**Longitudinal speed of sound of TiN (rock salt) versus share of Ti replaced by Hf: search for a target value**

For TiN (rock salt), the share of Ti replaced by Hf giving a longitudinal speed of sound of 7.8 km/s (within 0.2 km/s) is determined by LDA calculations in VASP. Calculations are available only at 0, 25, 50, 75 and 100 %.

A first run at 0 % gives 10.4 km/s. With the value of the first run too high at the extreme setting, the search can proceed in one direction only. It continues with 25 %, giving 8.5 km/s. The change went the right way but fell short, so the next run is at 50 %, giving 7.4 km/s. None of the available settings meets the target. The results for 25 % and 50 %, which are neighbours, enclose 7.8 km/s but both lie outside the tolerance. Of the two, 50 % is closer, with 7.4 km/s. Linear interpolation gives an estimate of about 41 %.